For PtS (P4_2/mmc), find the biaxial strain in the (001) plane that gives a mean nearest-neighbour distance of 2.323 Å, within 0.001 Å. Method PBE, program GPAW 26.7.0. Only -4.5, -3, -1.5 and 0 % are available as settings.

Beginning at -4.5 %: 2.318 Å. So far the value is too low. It is known that stretching a crystal usually moves its atoms apart, so the next run uses -1.5 % and gives 2.330 Å. A straight line through the last two runs reaches the target near -3.3 %. The nearest available setting is -3 %, which gives 2.323 Å. This is within tolerance, and the search ends after three runs.